Calculations with r2SCAN in VASP search 8 crystals that contain lead for a longitudinal speed of sound of 3.29 km/s, within 0.09 km/s. One candidate is calculated at a time.

For each candidate, the volume per atom was calculated earlier. These values appear below.

```
candidate,structure,volume per atom (Å³)
HgPbTe2,P4/mmm,31.778
Pb4TeSe3,Cmmm,30.809
PbZrO3,cubic perovskite,14.325
IrPb,NiAs type,21.104
Rh3Pb2Te2,R-3m,22.069
SrPbO3,cubic perovskite,15.219
PbSbAsO6,P312,13.730
KPbCl3,cubic perovskite,35.999
```

Earlier results for crystals that contain lead suggest a rule. A larger volume per atom mostly comes with a lower longitudinal speed of sound. Candidates were chosen with this in mind. First, IrPb is tried. It gives a longitudinal speed of sound of 3.70 km/s. The result is above the target. So the next candidate has a larger volume per atom: Rh3Pb2Te2, at 22.069 Å³. It gives 3.55 km/s. This exceeds the target. HgPbTe2 is chosen next, since its volume per atom of 31.778 Å³ is larger. The result is 2.72 km/s. This lies below the target. A smaller volume per atom is needed. Pb4TeSe3 has 30.809 Å³ and gives 3.28 km/s. This is the crystal that was looked for. No further crystals were checked.